We seek, among 10 crystals of four elements, a crystal whose Young's modulus is 123 GPa, to within 4 GPa. Candidates are calculated one after another with PET-OMAD-S in UPET. For each candidate, the mean nearest-neighbour distance is already known from previous calculations. The table below shows these values.

```
candidate	structure	mean nearest-neighbour distance (Å)
Cu2AuPdSn2	Cmcm	2.65
Al3SbAsP	Imm2	2.46
AlIn2SbAs2	I-4m2	2.60
SrGaSiH	P3m1	2.10
Li2CdSiTe4	I-4	2.61
Mg2GaAgTe4	I-42m	2.69
TaNbSiGe	Pmm2	2.63
YScTa2O8	P2	1.96
Si3Ge2SnC2	Pm	2.07
Cs2AgAsBr6	Fm-3m	2.90
```

Among crystals of four elements, a larger mean nearest-neighbour distance has in earlier results mostly gone together with a lower Young's modulus. The search draws on this tendency.

The search starts with Al3SbAsP. The result is 84 GPa. This is too low, so a crystal with a smaller mean nearest-neighbour distance comes next. It is SrGaSiH, with a mean nearest-neighbour distance of 2.10 Å, and it gives 93 GPa. The next candidate, YScTa2O8, has a smaller mean nearest-neighbour distance of 1.96 Å, since the last result was too low. It gives 123 GPa. The tolerance is satisfied. The search ends with this crystal.